Biaxial strain in the (001) plane needed for a given effective hole mass in ZrHf3O8 (P1)

The aim is to find the biaxial strain in the (001) plane at which ZrHf3O8 (P1) has an effective hole mass of 1.80 mₑ, within 0.02 mₑ. Method: PBE in VASP 6.6.1. Calculations can be done at -1.5, -0.75, 0, +0.75 and +1.5 % and at no other setting.

The first run, at -1.5 %, gives 2.11 mₑ. Starting at the extreme setting left a value that is too high. Every remaining setting lies on one side. The next run uses 0 % and gives 1.89 mₑ. A straight line through the last two runs reaches the target at about +0.61 %. The nearest available setting is +0.75 %, which gives 1.84 mₑ. The last two results, joined by a straight line, hit the target at about +1.35 %. A run at +1.5 %, the nearest setting, gives 1.79 mₑ. This meets the target of 1.80 mₑ within the tolerance, and the search ends after four runs.

All runs described above are collected here in the order of execution.

```
strain (%)  hole mass (mₑ)
-1.5                  2.11
0                     1.89
0.75                  1.84
1.5                   1.79
```